Calculations with PET-MAD-S 1.6 in UPET 0.3.1 are used to find the biaxial strain in the (110) plane at which the in-plane stress of AlRu (CsCl type) is −2.962 GPa, within 0.600 GPa. Within the present scheme, calculations are possible exclusively at -1.5, -0.75, +0.75 and +1.5 %.

A first calculation at +1.5 % gives 5.342 GPa. The current value is too high. It is known that more stretching needs more tensile stress. The search therefore moves to +0.75 %, which yields 2.797 GPa. The straight line through the two most recent results meets the target at roughly −0.95 %. At −0.75 %, the nearest setting that can be used, the calculation gives −3.047 GPa. With this result inside the tolerance, the search ends.